We wish to know the biaxial strain in the (11-20) plane at which the minimum optical phonon frequency of ZrBeSi (P6_3/mmc) comes to 187.57 cm⁻¹, give or take 0.50 cm⁻¹. Calculations with PET-MAD-S 1.6, carried out in UPET 0.3.1, will settle the question. We are restricted to the settings -3, -2, -1 and 0 %, since runs are possible at these and at no others.

Starting at 0 %, the result is 181.72 cm⁻¹. With the first run made at a limit of the range and its value too low, settings on only one side are left for consideration. -2 % is selected next. The result is 187.62 cm⁻¹. The value is now close enough to 187.57 cm⁻¹, and no further runs are needed.